### Finding the biaxial strain in the (001) plane that gives CsBr2F (P4/mmm) a wanted mean nearest-neighbour distance

For CsBr2F (P4/mmm), we look for the biaxial strain in the (001) plane that brings the mean nearest-neighbour distance to 2.5556 Å, within 0.0010 Å. Each setting is calculated with PBEsol, using Quantum ESPRESSO 7.5. The calculations are limited to 0, +1, +2 and +3 %, and no other settings are possible.

Run 1 is at 0 %. It gives 2.5413 Å. So far the result is too low. From physics we know that stretching a crystal usually moves its atoms apart. Following that, the next run is at +2 %, which gives 2.5554 Å. With this, the target 2.5556 Å is met within the tolerance. The search is complete.